### The volume per atom of crystals that contain cadmium and a search for a target value

The task is to find, among 13 crystals that contain cadmium, a crystal whose volume per atom is 35.098 Å³ to within 1.000 Å³. I run r2SCAN calculations in VASP for one candidate after another. The mean atomic mass of each candidate is already known and is listed below.

| candidate | mean atomic mass (u) |
|---|---|
| Mn2CdO4 (I4_1/a) | 40.9 |
| Cd4SiGeO8 (P2/m) | 48.5 |
| CdGeP2 (I-42d) | 61.7 |
| ZnCdTe2 (Pmn2_1) | 108.2 |
| HgCdTe2 (P3m1) | 142.1 |
| KYCdN2 (P-4m2) | 53.7 |
| ZnCd3TeSe2S (Pm) | 90.0 |
| Cd2PI (P3m1) | 95.7 |
| Cd4Te3Se (C2/m) | 113.9 |
| CdHg3Te4 (P-43m) | 153.1 |
| CdS (wurtzite) | 72.2 |
| ZnCdC2O6 (R-3) | 29.8 |
| Cd4CCl4 (I4/mmm) | 67.1 |

I choose the next candidate using a trend from earlier results: in crystals that contain cadmium, a higher mean atomic mass mostly comes with a larger volume per atom.

For CdGeP2, the first crystal I calculate, the result is 22.468 Å³. The value falls short of the target, so I move to Cd4Te3Se, whose mean atomic mass of 113.9 u is higher. The calculation gives 27.004 Å³. To bring the value up, I go to a crystal with a higher mean atomic mass: CdHg3Te4 (153.1 u). It gives 35.520 Å³. This crystal meets the requirement, so no further candidates need to be checked.